Locating a chosen shear modulus within crystals of space group P1 that contain nitrogen

I looked for a crystal among 12 crystals of space group P1 that contain nitrogen with a shear modulus of 107.26 GPa, within 4.00 GPa, calculating the shear modulus for one candidate at a time with PET-MAD-S 1.6 in UPET. The table below gives the formation energy of every candidate, taken from earlier calculations.

```json
[
  {"candidate": "AlIn5SbAs3PN", "formation energy (eV/atom)": -0.273},
  {"candidate": "Mg3ZnSi4N8", "formation energy (eV/atom)": -1.295},
  {"candidate": "MgZn3Si4N8", "formation energy (eV/atom)": -1.101},
  {"candidate": "TaNbN", "formation energy (eV/atom)": -1.058},
  {"candidate": "Y2Sc4AlGaN8", "formation energy (eV/atom)": -1.719},
  {"candidate": "AlGaB2N4", "formation energy (eV/atom)": -0.969},
  {"candidate": "In8SbAs4PN2", "formation energy (eV/atom)": -0.126},
  {"candidate": "Zn4Si2GeSnN8", "formation energy (eV/atom)": -0.595},
  {"candidate": "Al7GaP4N4", "formation energy (eV/atom)": -0.853},
  {"candidate": "Mg4SiGe2SnN8", "formation energy (eV/atom)": -0.841},
  {"candidate": "Mg4Si3GeN8", "formation energy (eV/atom)": -1.232},
  {"candidate": "ZrHf3SiCN2", "formation energy (eV/atom)": -1.263}
]
```

I picked the next candidate using a trend seen in earlier results for crystals of space group P1 that contain nitrogen, where those with a higher formation energy mostly have a lower shear modulus.

The first candidate is Zn4Si2GeSnN8, whose shear modulus comes out as 100.78 GPa. To raise the result, I turned to Mg4SiGe2SnN8, which has a lower formation energy of −0.841 eV/atom. Its result is 88.06 GPa. The result for Mg4SiGe2SnN8 moved away from the target, contrary to the rule of thumb, so the formation energy is clearly not the only factor. I continued the search from here. Since the result falls short of the target, the next candidate has a lower formation energy. I took MgZn3Si4N8 (−1.101 eV/atom) and obtained 119.24 GPa. Drawing a straight line through the two most recent results gives a formation energy of roughly −1.001 eV/atom. I therefore calculated AlGaB2N4 (−0.969 eV/atom), the nearest candidate left, and obtained 104.81 GPa. With this result, the crystal meets the target value 107.26 GPa, and no further candidates were needed.